For HfWN2 (P-6m2), we search for the thickness of a film with (11-20) faces that gives a mean nearest-neighbour distance of 2.0997 Å, with a tolerance of 0.0020 Å. The calculations use MACE-MPA-0 in MACE. Runs can only be done at the following settings: 4.4, 5.9, 7.4 and 8.8 Å.

The first setting is 8.8 Å, which gives 2.1058 Å. The first run, at the outermost setting, gave a value that is too high. With that, the search can only move in one direction. Next comes 7.4 Å, with a result of 2.1002 Å. This is within the tolerance of the target, so the search stops here.